## Progress report: searching crystals that contain aluminium for a given elastic constant C33

My aim is a crystal among 12 crystals that contain aluminium with an elastic constant C33 of 150.65 GPa, give or take 10.00 GPa. I run PET-OMat-S calculations in UPET for one candidate after another.

For each candidate, the volume per atom from earlier calculations is listed below.

| candidate | structure | volume per atom (Å³) |
|---|---|---|
| Al4InBN6 | P3m1 | 10.7 |
| Al3Ni2Ag | P4/mmm | 13.5 |
| Al3As2P | P3m1 | 22.6 |
| Al5Ru | R-3c | 15.0 |
| Mn2AlAgO4 | I-42m | 13.5 |
| AlGa2BSb4 | R3m | 27.1 |
| Ti3Ta3Al2 | R32 | 17.1 |
| Cr3Al2WC2 | P3m1 | 11.8 |
| YAl2GaN4 | P-42m | 12.7 |
| AlInBN3 | P3m1 | 10.8 |
| AlCoCuPt | P4mm | 12.9 |
| AlMo4C3 | P6_3/mmc | 12.0 |

Among crystals that contain aluminium, earlier results show that a larger volume per atom mostly goes with a lower elastic constant C33. I let this guide which candidate to try.

1. The first candidate is AlGa2BSb4, with an elastic constant C33 of 112.17 GPa.
2. The value is below the target. I therefore chose Al3As2P, with its smaller volume per atom of 22.6 Å³, and got 145.76 GPa.

I therefore ended the search here, since this is the crystal I set out to find.